GeSn2Se6 (single layer): choosing the biaxial strain in its plane to reach a given film height

I searched for the biaxial strain in its plane at which the calculated film height of GeSn2Se6 (single layer) equals 3.023 Å within 0.006 Å. All runs used PBE in CP2K 2026.2. I could run the calculations only at the following settings: 0, +1.5, +3 and +6 %.

A first run at 0 % resulted in 3.152 Å.

Since the first result, taken at the outermost setting, was too high, only one direction was left to explore. The next run used +1.5 % and returned 3.122 Å.

From a straight line through the previous two runs, I estimated about +6.4 %. The nearest setting available was +6 %, where the value came out as 3.026 Å.

This falls within the tolerance, and the search was complete.